Crystals of space group F-43m screened for a target bulk modulus

Which of 12 crystals of space group F-43m has a bulk modulus of 51.81 GPa, within 3.00 GPa? The bulk modulus is calculated with PBEsol in CP2K, one candidate at a time.

Earlier calculations give the formation energy of all candidates. They are collected in the following table.

| candidate | formation energy (eV/atom) |
|---|---|
| Li2GaPt | -0.6335 |
| LiCdAuSn | -0.2517 |
| TiSiO4 | -2.8923 |
| SnSiO4 | -1.8506 |
| LiCdPdSn | -0.3912 |
| LaScAl4 | -0.4407 |
| Li2HgSn | -0.3534 |
| KBaNbPbO6 | -2.1643 |
| Li2CdPt | -0.4004 |
| LiCdPtSn | -0.4229 |
| CaY4CdSe8 | -1.6739 |
| Ge7Sn8C | 0.2459 |

The selection was guided by earlier results for crystals of space group F-43m, according to which those with a higher formation energy mostly have a lower bulk modulus.

Starting with KBaNbPbO6, a bulk modulus of 133.30 GPa is obtained. To bring the value down, Ge7Sn8C is calculated (formation energy 0.2459 eV/atom, higher): 49.37 GPa. With this result the search ends, since this crystal is the one being looked for.